Suppose we want the density of WMoSe4 (Pmma) to be 7.773 g/cm³, give or take 0.020 g/cm³. What biaxial strain in the (100) plane is needed? Calculations with MACE-MPA-0+D3(BJ), using MACE, will tell us. Runs are possible at 0, +1, +2 and +3 %, and at no other settings in between or beyond these.

A first run at 0 % returns 8.003 g/cm³.

With the value currently too high, we can use the fact that stretching a crystal usually lowers its density. This points us to +1 %, which gives 7.891 g/cm³.

A linear estimate from the last two runs points to about +2.1 %. The nearest setting we can use is +2 %, and it gives 7.784 g/cm³.

This is within the tolerance, so the search ends here.